Calculations with GLLB-SC in GPAW 26.7.0 were used to find at which pressure the band gap of SiO2 (rutile) came to 8.416 eV, within 0.040 eV. Before these calculations, all structures had been relaxed using PBE. Calculations could be carried out only at 0, 3, 6, 9 and 12 GPa.

Starting at 0 GPa, the calculation returned 8.241 eV. At the outermost setting, the first run had returned a value below the target. The search continued on the one remaining side with 6 GPa, which gave 8.601 eV. A linear estimate from the last two runs gave about 2.9 GPa, and the calculation was therefore made at 3 GPa, the nearest setting, yielding 8.428 eV. The target of 8.416 eV was thereby met within the tolerance, and the search ended after three runs.